Adjustment of strain along [1-100] under uniaxial stress toward a set uniaxial stress for K3NaSe2O8 (P-3m1)

This search sought the strain along [1-100] under uniaxial stress giving K3NaSe2O8 (P-3m1) a uniaxial stress of −0.851 GPa, within 0.200 GPa. All runs used r2SCAN with the unnamed code. Runs were possible only at -3, -1.5, +1.5 and +3 %.

Run 1 was made at −3 % and gave −1.795 GPa.

The last value came out too low. As more stretching needs more tensile stress, the appropriate side was clear, and +1.5 % produced 0.772 GPa.

The last two results, joined by a straight line, pointed to about −1.3 %. The nearest setting was −1.5 %, which gave −0.866 GPa.

As this lay within the tolerance, the search stopped here, having used three runs.

All runs described above are listed below in the order in which they were made.

```
strain (%)  uniaxial stress (GPa)
−3                         −1.795
1.5                         0.772
−1.5                       −0.866
```